Searching crystals of space group P-62m for a chosen maximum atomic spin moment

Among 12 crystals of space group P-62m, we search for one with a maximum atomic spin moment of 1.5 μB, within 0.1 μB, calculating each candidate in turn with r2SCAN in VASP. The structures come from an earlier relaxation with PBEsol. The following table collects the density of states near the Fermi level of each candidate, as known from earlier calculations.

| candidate | DOS within 0.2 eV of the Fermi level (states/eV per atom) |
|---|---|
| MnNiP | 0.61 |
| MnRhGe | 0.30 |
| CoRhAs | 0.60 |
| ScV3As5 | 0.64 |
| CrNiAs | 0.25 |
| FeRhGe | 0.55 |
| CeCdPd | 1.32 |
| CeHgPd | 1.30 |
| Nb3Co3SiGe2 | 0.64 |
| MnPdGe | 0.29 |
| MnCuP | 0.48 |
| Hf3Co3SiGe2 | 0.51 |

The search draws on a trend in earlier results for crystals of space group P-62m. Those with a higher density of states near the Fermi level mostly show a smaller maximum atomic spin moment.

1. The first candidate is Nb3Co3SiGe2, and its maximum atomic spin moment comes out at 0.7 μB.
2. Too low. We turn to MnCuP, whose density of states near the Fermi level is lower at 0.48 states/eV per atom, and obtain 2.9 μB.
3. The last two results, joined by a straight line, suggest a density of states near the Fermi level of about 0.58 states/eV per atom. Among those left, CoRhAs (0.60 states/eV per atom) fits best. Its result is 1.5 μB.

This is the crystal the search is after, found after three runs.